Search for a prescribed ionisation energy among films that contain oxygen

Among 10 films that contain oxygen, we seek one with an ionisation energy of 2.408 eV ± 0.100 eV, computing candidates in turn with r2SCAN using VASP. The mean nearest-neighbour distance of each candidate is known from earlier calculations, as listed below.

| candidate | crystal structure | film | mean nearest-neighbour distance (Å) |
|---|---|---|---|
| HfSiO4(100) | P-42_1m | 9.0 Å | 1.73 |
| SiO2(10-10) | R32 | 4.6 Å | 1.60 |
| ZrTiO4(001) | C2/m | 21.7 Å | 1.94 |
| MoO2(111) | – | 8 Å, O at the surface | 2.11 |
| Ba2PdO3(001) | Immm | 19.8 Å | 2.26 |
| NbCrO4(100) | I-4m2 | 3.9 Å | 1.88 |
| TiO2(001) | Pnma | 18.0 Å | 1.84 |
| TaAsO(010) | P2_1/c | 5.6 Å | 2.11 |
| ZnO(110) | rock salt | 12.1 Å | 2.07 |
| BeO(001) | P4_2/mnm | 8.1 Å | 1.57 |

Earlier results show that films that contain oxygen with a larger mean nearest-neighbour distance mostly have a lower ionisation energy. The selection follows this trend. For BeO(001), the first candidate, the ionisation energy is 7.313 eV. Too high. A larger mean nearest-neighbour distance is needed, so Ba2PdO3(001) (mean nearest-neighbour distance 2.26 Å) is calculated, giving 2.391 eV. This crystal is the one sought, and the search ends.